Calculations with MACE-MPA-0 (MACE) were used to establish which biaxial strain in the (111) plane brings the in-plane stress of FeNi6Pt (Fm-3m) to -5.18 GPa, with a tolerance of 0.90 GPa. At -2, -1, +1 and +2 %, and at no other setting, runs could be performed.

At -2 %, the initial value is -10.00 GPa.
The value obtained so far is too low. Since more stretching needs more tensile stress, the next run uses +1 %, which gives 4.04 GPa.
A linear estimate from the last two points puts the target near -1.0 %, so the next run is at -1 %, the closest available setting. It yields -4.65 GPa.
This lies within the tolerance, so the search ends here.